The net spin moment per atom of Fe2TeSe (P-6m2) as a function of strain along [1-100] under uniaxial stress

We ask at which strain along [1-100] under uniaxial stress the net spin moment per atom of Fe2TeSe (P-6m2) reaches 0.87 μB, within 0.01 μB, and answer with PBEsol calculations in VASP. Runs are available at -3, -1.5, 0, +1.5 and +3 % and at no other setting.

We start at +1.5 % and obtain 0.85 μB. The result is too low. One point does not fix the direction, so we test 0 %, which yields 0.83 μB. The last two runs define a straight line that hits the target at about +3.0 %. We calculate at the nearest available setting, +3 %, which gives 0.87 μB. With this the search reaches 0.87 μB within the tolerance and stops.